The aim here is to find the biaxial strain in the (0001) plane at which Zn5Hg2TeS6 (R3m) has a volume per atom of 22.77 Å³, within 0.06 Å³, using r2SCAN+D3(BJ) calculations in VASP. Runs are possible at -2, -1, 0, +1 and +2 % and at no other setting.

The search begins with a run at 0 %. The result is 22.20 Å³. At this point the result is too low. It is known that stretching a crystal usually gives it more volume, so the search moves to +2 %, obtaining 22.76 Å³. This meets the target of 22.77 Å³ within the tolerance, which concludes the search.